Searching crystals that contain gallium for a wanted effective hole mass

Which crystal should we pick? The candidates are 11 crystals that contain gallium. The goal is an effective hole mass of 2.10 mₑ, within 0.08 mₑ. We compute the effective hole mass of each candidate separately, with mBJ in VASP 6.6.1. The crystal structures were relaxed beforehand, with PBE.

Before we start, here is the band gap of each candidate, taken from earlier calculations.

\begin{tabular}{lr}
\hline
candidate & band gap (eV) \\
\hline
GaInN2 (R3m) & 1.0 \\
Li2GaInO4 (C222\_1) & 4.3 \\
GaInBN3 (P3m1) & 1.6 \\
Sc3AlGa4S12 (R3) & 2.2 \\
AlGa2As2P (Imm2) & 2.0 \\
Al2Ga3As3P2 (Imm2) & 2.2 \\
AlGaO3 (Cm) & 5.0 \\
GaSb (zinc blende) & 0.5 \\
Ga4SbAs2P (Pm) & 0.5 \\
AlGa6Sb2As5 (Cm) & 0.8 \\
YGa2BN4 (Pm) & 2.1 \\
\hline
\end{tabular}

We can use a trend seen in crystals that contain gallium. Those with a larger band gap mostly have a larger effective hole mass.

We start with Ga4SbAs2P. The result is 0.16 mₑ.

Since the value is too low, a crystal with a larger band gap is chosen next. This is Sc3AlGa4S12, with 2.2 eV, and it gives 1.54 mₑ.

With the result below the target, the search moved to Li2GaInO4, whose band gap is larger at 4.3 eV, and obtained 2.07 mₑ.

So this is the crystal that matches the target of 2.10 mₑ. The search ends.